Search among crystals of space group P3m1 for a target effective hole mass

Which of 10 crystals of space group P3m1 has an effective hole mass of 0.21 mₑ, within 0.04 mₑ? Candidates are calculated one at a time with PBE in the unnamed code.

For each candidate, the minimum direct gap has been calculated before. These values are summarised in the table that follows.

```
candidate	minimum direct gap (eV)
CsAu3PCl	0.75
GaInB2N4	0.93
Sc2Al3BN6	2.49
Ga5InN6	0.71
Mg3ZnHg2Te6	0.45
Cd4Pb2TeS5	1.08
InBN2	0.34
CsAu3AsCl	0.81
CsAu3SbCl	0.89
Si4GeC5	2.85
```

Earlier results for crystals of space group P3m1 show that those with a larger minimum direct gap mostly have a larger effective hole mass. This guides the choice among the candidates.

Starting with Ga5InN6, the result is 0.49 mₑ. Since the value is too high, InBN2 is taken next for its smaller minimum direct gap of 0.34 eV. The result is 0.23 mₑ. This value is within the tolerance. The search ends with this crystal, after two runs.